The target is an effective electron mass of 0.329 mₑ, with a tolerance of 0.007 mₑ, and the candidates are 12 crystals that contain selenium. Their effective electron mass is calculated one by one with MGGAC in VASP. All structures entering these calculations had previously been relaxed with HSE06. The minimum direct gap of each candidate, known from earlier calculations, is listed in the table below.

| candidate | structure | minimum direct gap (eV) |
|---|---|---|
| LiAl2AgSe4 | I-4 | 3.5 |
| Mg5HgSe2S4 | P3m1 | 2.3 |
| CdAg2GeSe2S2 | Fmm2 | 1.1 |
| CdAg2SiSe2S2 | C2 | 1.8 |
| MgSn2SeS2 | I4/mmm | 1.1 |
| Al2TeSe2 | P1 | 3.1 |
| ZnAg2GeSe2S2 | Fmm2 | 1.0 |
| MgPb2SeS2 | I4/mmm | 1.7 |
| MgAg2GeSe2S2 | Fmm2 | 1.4 |
| MgGe2SeS2 | I4/mmm | 0.9 |
| Ag2HgGeSe2S2 | Fmm2 | 0.8 |
| Ge2Bi2Se5 | Cm | 0.9 |

Among crystals that contain selenium, earlier results show that those with a larger minimum direct gap mostly also have a larger effective electron mass. This trend guided the choice of candidates.

As a starting point, Al2TeSe2 is calculated, giving an effective electron mass of 0.407 mₑ.

The value exceeds the target, and the search therefore moves to a smaller minimum direct gap. For Mg5HgSe2S4, with a minimum direct gap of 2.3 eV, the result is 0.330 mₑ.

This crystal is therefore the one that was sought, found after two runs.